Search among crystals of space group P6/mmm for a target maximum zone-centre phonon frequency without LO shift

Of 11 crystals of space group P6/mmm, which reaches a maximum zone-centre phonon frequency without LO shift of 788.22 cm⁻¹, within 30.00 cm⁻¹? Calculations with PBEsol in VASP 6.6.1 answer this, one candidate at a time.

The table gives the volume per atom of every candidate from earlier calculations.

\begin{tabular}{lr}
\hline
candidate & volume per atom (Å³) \\
\hline
ZrB2 & 10.1 \\
LaAg2 & 23.3 \\
SrHfCu10 & 14.2 \\
IrPb & 21.1 \\
Mo & 15.7 \\
LaAu2 & 23.3 \\
LaCu2 & 19.8 \\
Lu2O3 & 16.6 \\
Hg2Pb & 25.3 \\
CrB2 & 7.4 \\
YGa2 & 20.2 \\
\hline
\end{tabular}

For crystals of space group P6/mmm, earlier results link a larger volume per atom to a lower maximum zone-centre phonon frequency without LO shift in most cases. The choice follows this rule.

The search starts with IrPb, which gives 171.08 cm⁻¹. The result lies below the target, so CrB2 is tried next, as its volume per atom is smaller (7.4 Å³). It gives 946.63 cm⁻¹. Drawing a straight line through the two most recent results points to a volume per atom of roughly 10.2 Å³. Among the candidates left, ZrB2 lies closest, at 10.1 Å³, and its calculation returned 789.19 cm⁻¹. That is close enough to the target, and this crystal is the one looked for.